At which pressure would the band gap of KScZr2O6 (Amm2) come to 3.64 eV, within 0.01 eV? This was determined by PBE calculations in VASP. The crystal structures had been relaxed with PBEsol before these calculations. The workflow allowed runs at 0, 4, 8 and 16 GPa and at no other settings.

Starting at 4 GPa, the calculated value was 3.52 eV.

Being too low, the first result alone did not indicate which way to move. A second run at 8 GPa gave 3.57 eV.

Following a straight line through the last two points, the target was expected at about 13.6 GPa. The next run, at 16 GPa, gave 3.65 eV.

This value was accepted as within the tolerance, which ended the search.